The task here is to pick out, from 10 crystals that contain magnesium, one with a Debye temperature of 309 K to within 20 K. The Debye temperature is calculated one crystal after another, using PBEsol in VASP 6.6.1. The candidates, with their mean atomic mass, which is known already:

```
candidate     structure  mean atomic mass (u)
Mg2ZnCdSe2S2       Cmm2                 56.06
Mg2HfB6            R-3m                 32.44
Mg3Zn2CdTe6        P3m1                 90.14
Mg2GeO4           P-3m1                 26.46
MgZn3Se4           P3m1                 67.04
Mg4TeSe3           P3m1                 57.72
Ba2Mg4SbAs3          Cm                 71.84
Mg3Zn2Se5        I4/mmm                 59.85
Mg3PtTe2Se2        Pmmm                 85.14
Mg2ZnCdS4          R-3m                 44.33
```

For crystals that contain magnesium, previous results show the Debye temperature is mostly lower where the mean atomic mass is higher. We use this to pick the next candidate.

First candidate: Mg2HfB6. Its Debye temperature comes out at 813 K. The result is above the target, so the next candidate should have a higher mean atomic mass. Mg3PtTe2Se2 has 85.14 u and comes out at 265 K. Too low. Going to a lower mean atomic mass, I picked Ba2Mg4SbAs3 (71.84 u), which gives 296 K. This crystal fits the target of 309 K. The search ends here.